# Dependence of the density of BiS2 (C2/m) on share of Bi replaced by Sb

Target: a density of 4.9 g/cm³ ± 0.1 g/cm³ for BiS2 (C2/m). Parameter varied: share of Bi replaced by Sb. Method: rev-vdW-DF2, VASP 6.6.1. No setting other than 0, 25, 50, 75 and 100 % can be used in the runs.

Run 1, at 50 %, gives 5.4 g/cm³.

Too high. To learn which direction lowers it, the next run is at 0 %, which gives 6.3 g/cm³.

The last two runs, joined by a straight line, place the target at about 78 %. At 75 %, the nearest setting available, the result is 4.9 g/cm³.

The result agrees with the target of 4.9 g/cm³ to within the tolerance, so the search is complete after three runs.